# Finding the thickness of a film with (110) faces that gives SrS (rock salt) a chosen surface energy

For SrS (rock salt), I searched for the thickness of a film with (110) faces that gives a surface energy of 0.661 J/m² within 0.006 J/m², using calculations with SevenNet-0 in SevenNet. Only 4.2, 8.5, 12.7 and 16.9 Å could be used as settings in my runs.

I began with a run at 12.7 Å, which gave 0.767 J/m².

The first result was too high. To see which direction would bring it down, I also calculated at 16.9 Å and got 0.770 J/m².

That step took me further from the target. I therefore went to the other side and calculated at 4.2 Å, getting 0.658 J/m².

Since this lies within the tolerance, I took it as the final result and stopped.